The task is to find, among 8 crystals that contain gallium, one with a maximum zone-centre phonon frequency without LO shift of 344 cm⁻¹ within 5 cm⁻¹. The maximum zone-centre phonon frequency without LO shift is calculated with PET-OMAD-S in UPET 0.3.1, candidate by candidate.

Earlier calculations give the following volume per atom for the candidates:

```
candidate   structure  volume per atom (Å³)
YGaInN3            Cm                14.664
Ga3InSbP3        Pmm2                23.227
Sc2ZnGa        P4/mmm                18.006
Ga3In4Sb7         R3m                31.992
AlGa3InAs5         Cm                23.792
Ga5BiSb4        I-4m2                29.105
Ga5Bi3P2         Imm2                26.284
AlGaBi2          P3m1                31.842
```

For crystals that contain gallium, earlier results link a larger volume per atom mostly to a lower maximum zone-centre phonon frequency without LO shift. The next candidate is chosen accordingly.

The first calculation, for Ga5Bi3P2, gives 328 cm⁻¹.

Too low. We move to a smaller volume per atom and take AlGa3InAs5 (23.792 Å³), which gives 347 cm⁻¹.

This crystal fits the target within tolerance, so the search stops here.